**Finding the strain along [001] under uniaxial stress that gives NaSr2SiI (P4mm) a chosen mean nearest-neighbour distance**

Runs with r2SCAN in GPAW are used to find the strain along [001] under uniaxial stress that brings the mean nearest-neighbour distance of NaSr2SiI (P4mm) to 3.0315 Å, within 0.0020 Å. The choice is limited to -2, -1, 0, +1 and +2 %, since runs are possible only there.

The first run, at 0 %, gives 3.0499 Å.

So far the result is too high, and stretching a crystal usually moves its atoms apart. The search therefore continues with -2 %, giving 3.0327 Å.

That is close enough to 3.0315 Å. The search needed two runs in all.